For La2ScFeO6 (P4/mmm) I wanted the pressure at which the mean nearest-neighbour distance reaches 2.0763 Å, within 0.0020 Å. I searched for it with PBE calculations in GPAW. Runs can be done at 0, 3, 6 and 9 GPa and at no other setting.

I started at 6 GPa, which gave 2.0872 Å.
At this point the result was too high. It is known that pressure usually brings the atoms closer together, and that told me which side to search on. The next setting was 9 GPa, with a result of 2.0773 Å.
Since this lies within the tolerance, no further runs were needed. The search took two runs in total.